Looking for the share of P replaced by As that gives TaNbP2 (Cm) a density of 8.9 g/cm³ (within 0.1 g/cm³). Using PET-OMat-S in UPET. We can compute at 0, 16.7, 50, 83.3 and 100 % and at no other settings.

Initial setting 100 %. Got 9.9 g/cm³. The value from the first run was too high. That run was already at an end of the available settings. So the search moves to the one side left. Next is 83.3 %, with 9.7 g/cm³. A line through the last two points hits the target near 17 %. Closest option is 16.7 %. Got 8.9 g/cm³. Close enough to 8.9 g/cm³. Search done after three runs.